# A minimum direct gap to order: choosing from crystals of space group I-4

The task: find among 10 crystals of space group I-4 one whose minimum direct gap is 2.564 eV, within 0.100 eV. I worked through the candidates one at a time with LDA in VASP.

For each candidate, the volume per atom is known from earlier calculations. Here are the values.

```
candidate   volume per atom (Å³)
YNbGe2O8                  10.282
Al2CdS4                   21.401
Zr5SiN8                   12.706
MgSO4                     16.479
SrZrTiPbO6                12.559
SiGe5N8                   10.795
YInAg2S4                  23.968
Al5As4P                   21.993
Hf2SiGeO8                  9.690
ZnAlInS4                  21.022
```

To pick the next candidate, I leaned on a pattern seen in earlier results for crystals of space group I-4: where the volume per atom is larger, the minimum direct gap is mostly smaller.

I began with Zr5SiN8 and got 1.550 eV.

The result is below the target, so I picked Hf2SiGeO8, whose volume per atom is smaller at 9.690 Å³. It gives 4.695 eV.

The linear estimate from the last two results is a volume per atom of about 11.734 Å³. SrZrTiPbO6, with 12.559 Å³, is nearest among those left and gives 2.537 eV.

This crystal fits the target of 2.564 eV, and I stopped there after three runs.